Screening crystals that contain cobalt for a target formation energy

Among 14 crystals that contain cobalt, we look for a formation energy of -1.369 eV/atom, allowing 0.060 eV/atom. Candidates are calculated one after another with PBE in Quantum ESPRESSO. The mean atomic mass is already known for each candidate and is listed below.

| candidate | structure | mean atomic mass (u) |
|---|---|---|
| LiCoO2 | R-3m | 24.47 |
| CoPt2Si6 | I4/mmm | 68.62 |
| MnCoB2 | Pmn2_1 | 33.87 |
| CoNi2Cu | P4mm | 59.97 |
| MnFe5Co4 | P4/mmm | 56.99 |
| VCo2NiSi2 | Pmc2_1 | 47.28 |
| Nb2AlCo | F-43m | 67.93 |
| FeCo3Pt3Mo | Pmm2 | 114.23 |
| CoCuHg2 | P4/mmm | 130.91 |
| Na2LiCo3O6 | C2/m | 27.14 |
| Co2Cu2Ag | R-3m | 70.57 |
| CoNi2Pd | F-43m | 70.68 |
| CoMoSi | P-62m | 60.99 |
| TiAlCoIr | Pmmm | 81.50 |

For crystals that contain cobalt, earlier results suggest that the formation energy is mostly higher where the mean atomic mass is higher, and the search follows this trend. The first result, for CoCuHg2, is 0.380 eV/atom. The result is above the target. Next is MnCoB2, with a lower mean atomic mass of 33.87 u, giving -0.406 eV/atom. The value is above the target. The next candidate should have a lower mean atomic mass. LiCoO2 has 24.47 u, and it gives -1.499 eV/atom. A linear estimate from the last two points suggests a mean atomic mass near 25.59 u. Of those left, Na2LiCo3O6, at 27.14 u, comes closest and yields -1.351 eV/atom. This crystal fits the search, and no further candidates need to be checked.